**Search over biaxial strain in its plane for a target mean nearest-neighbour distance in GaTe (single layer)**

This entry tracks a search over biaxial strain in its plane for GaTe (single layer). The target is a mean nearest-neighbour distance of 2.5543 Å within 0.0020 Å, and each run uses PBEsol in VASP. Available settings for the runs: 0, +1.5, +3 and +6 %, and no others.

At +3 %, the first calculation returns 2.5662 Å. Because stretching a crystal usually moves its atoms apart, a value that is too high means stepping toward 0 %. Result: 2.5445 Å.

The target should fall at about +1.4 %, going by a straight line through the last two runs. +1.5 % is the nearest available choice and gives 2.5552 Å. This meets the tolerance. Search finished.